The question is at which biaxial strain in the (110) plane the mean nearest-neighbour distance of YN (rock salt) reaches 2.4277 Å, within 0.0020 Å, and r2SCAN calculations in VASP are used to find it. Runs are only possible at -1.6, -0.8, 0, +0.8 and +1.6 %, so the answer has to come from one of those settings.

The first run, at 0 %, gives 2.4481 Å.

The value so far is too high, and since stretching a crystal usually moves its atoms apart, the next setting to try is -0.8 %, which gives 2.4285 Å. This is close enough to the target of 2.4277 Å, and the search ends after two runs.